# On the volume per atom at which NaF (rock salt) attains a prescribed band gap

We seek the volume per atom at which NaF (rock salt) attains a band gap of 6.38 eV, within 0.03 eV, using RPBE+D4 calculations in VASP 6.6.1. Calculations are, however, available only at 12.541, 13.035, 13.307, 13.578, 13.85 and 14.121 Å³, so the answer must be drawn from these settings alone.

The first run, at 13.85 Å³, gives 6.07 eV. As the value is below the target and the direction is not yet known, a second point is taken at 13.307 Å³, giving 6.27 eV. Drawing a straight line through the two most recent results, one expects the target at roughly 13.01 Å³. At 13.035 Å³, the nearest available setting, the value is 6.37 eV. With the target met to within the tolerance, nothing further is required.